Picking one of the crystals that contain copper by its formation energy

Question: which of these 13 crystals that contain copper reaches a formation energy of -2.34 eV/atom, within 0.09 eV/atom? We answer it with PBE in Quantum ESPRESSO, one candidate per run.

For every candidate, the mean atomic mass is known in advance. Here it is.

\begin{tabular}{lrr}
\hline
candidate & structure & mean atomic mass (u) \\
\hline
Ti4CoNiCu2 & P4mm & 54.52 \\
Sr2CuWO6 & I4/m & 51.86 \\
AlInCoCu & P4mm & 66.07 \\
MgCuO2 & Pm & 29.96 \\
NaLiHf4Cu2Se10 & Amm2 & 92.26 \\
CuBiSeO & P4/nmm & 91.87 \\
Li3CuF6 & P2\_1/c & 19.84 \\
AlCuAg & R3m & 66.13 \\
CoCuAs4 & P-1 & 70.36 \\
Cu4AgPt & Cm & 92.86 \\
Cu2Pt & Immm & 107.39 \\
Zn2InCuSe4 & I-42m & 78.13 \\
ScIn2Cu3O6 & C2/m & 46.77 \\
\hline
\end{tabular}

We use a trend from earlier results. In crystals that contain copper, a higher mean atomic mass usually comes with a higher formation energy.

The search begins with Sr2CuWO6, which gives -2.23 eV/atom.

The result is too high, so we go to a lower mean atomic mass. The next candidate is ScIn2Cu3O6 (mean atomic mass 46.77 u). We get -1.53 eV/atom.

ScIn2Cu3O6 gives a result further from the target. This contradicts the rule of thumb. Other things besides the mean atomic mass matter. We keep searching. Since the result was too high, the next candidate needed a lower mean atomic mass. I chose Li3CuF6, with 19.84 u, and got -2.32 eV/atom.

This value is close enough to -2.34 eV/atom. We have found our crystal.